Runs with PBEsol in Quantum ESPRESSO 7.5 are used to find the biaxial strain in the (010) plane at which the density of Sc5In2N7 (C2/m) equals 5.542 g/cm³ within 0.010 g/cm³. Calculations are available only at the following settings: -1.6, -0.8, 0, +0.8 and +1.6 %.

A first calculation at 0 % yields 5.678 g/cm³. The value so far is too high. Since stretching a crystal usually lowers its density, the next run moves to +0.8 %, which gives 5.611 g/cm³.

A straight line through the last two runs reaches the target at about +1.62 %. The nearest available setting is +1.6 %, which gives 5.544 g/cm³. The search is complete, since the result now meets the target of 5.542 g/cm³ within the tolerance. It used three runs.